The biaxial strain in the (0001) plane at which CaAgAs (P-62m) reaches the mean nearest-neighbour distance I was after

Using PBE in VASP 6.6.1, I looked for the biaxial strain in the (0001) plane at which the mean nearest-neighbour distance of CaAgAs (P-62m) equals 2.833 Å to within 0.003 Å. Only the following settings could be computed: -1.6, -0.8, 0, +0.8 and +1.6 %.

At 0 %, the result is 2.848 Å.

So far the value was too high. It is well established that stretching a crystal usually moves its atoms apart, so the next setting to try was -1.6 %, and it gave 2.817 Å.

The linear estimate from the last two runs is about -0.77 %. The nearest setting I can use is -0.8 %, which gives 2.833 Å.

That is close enough to the target of 2.833 Å, so the search ends after three runs.